### How the mean nearest-neighbour distance of Ga8Se5S3 (P3m1) depends on pressure: status of the search

The question for Ga8Se5S3 (P3m1) is at which pressure its mean nearest-neighbour distance reaches 2.450 Å, within 0.001 Å. I am answering it with rVV10 calculations in the unnamed code. For this question I am limited to the settings 0, 0.5, 1 and 2 GPa, and I cannot place runs between them.

I started at 0 GPa, which gives 2.456 Å.

The value so far was too high. Since pressure usually brings the atoms closer together, I moved to 1 GPa, on the side this points to, and obtained 2.445 Å.

From a straight line through the two most recent points, the target should be near 0.55 GPa. Running at 0.5 GPa, the closest available setting, gives 2.450 Å.

That is close enough to the target of 2.450 Å, and the search ends here.

The table below lists all the runs I have described so far, in the order I made them.

```
pressure (GPa)  mean nearest-neighbour distance (Å)
0                                             2.456
1                                             2.445
0.5                                           2.450
```